# The Debye temperature of crystals of space group P3m1 that contain carbon and a search for a target value

I have 12 crystals of space group P3m1 that contain carbon to choose from and want one with a Debye temperature of 298.39 K, within 10.00 K. The Debye temperature is calculated with MACE-MPA-0 in MACE, candidate by candidate. The table below gives the mean atomic mass of each candidate, which is known in advance.

| candidate | mean atomic mass (u) |
|---|---|
| Zr2NbSiC4 | 44 |
| Ti2NbSiC4 | 33 |
| ZrTaC | 95 |
| Si6GeSn2C7 | 35 |
| HfV2CN2 | 53 |
| Hf2NbSiC4 | 66 |
| Zr2Hf2CN3 | 74 |
| ZrSiC2 | 36 |
| Ti2CrCN2 | 31 |
| TiNb2GeC4 | 44 |
| GeSn3C2 | 75 |
| TiNbWC3 | 60 |

I choose the next candidate using a trend from earlier results: in crystals of space group P3m1 that contain carbon, a higher mean atomic mass mostly comes with a lower Debye temperature.

My first calculation is for Hf2NbSiC4, and it gives 311.61 K. Too high, so the next candidate should have a higher mean atomic mass. I pick Zr2Hf2CN3, with 74 u, which gives 537.92 K. For Zr2Hf2CN3 the result went against the rule of thumb and away from the target. This tells me that more than the mean atomic mass matters, and I go on with the search. Since the value is too high, I choose a crystal with a higher mean atomic mass, namely ZrTaC at 95 u. Its result is 293.76 K. This candidate is the one I wanted, found after three runs.